The aim is to find the share of Na replaced by Ag at which the band gap of Na3CuI4 (P-43m) comes to 2.75 eV, within 0.06 eV. Calculations with B3LYP in VASP are used for this. The crystal structures had been relaxed beforehand with a different method, PBE. Only the settings 0, 33.3, 66.7 and 100 % are available for runs.

The first run, at 33.3 %, gives 3.48 eV. The value is too high, but a single run does not indicate the direction. A second run at 0 % gives 3.94 eV. By a linear estimate from the last two runs, the target lies near 86 %. The closest available setting, 100 %, gives 2.73 eV. This result, 2.73 eV at 100 %, meets the target of 2.75 eV. The search ends after three runs.